To find the pressure at which K2AgSbBr6 (Fm-3m) has a mean nearest-neighbour distance of 2.96 Å (within 0.01 Å), I ran a series of SevenNet-l3i5 calculations in SevenNet. The available settings are limited to 0, 1, 2, 3 and 4 GPa, so the answer has to be taken from among these.

At 0 GPa, the calculation gives 3.04 Å. At this point the result is too high. It is known that pressure usually brings the atoms closer together, so the search moves to 2 GPa. This gives 2.96 Å. This meets the target within the tolerance. The search is complete after two runs.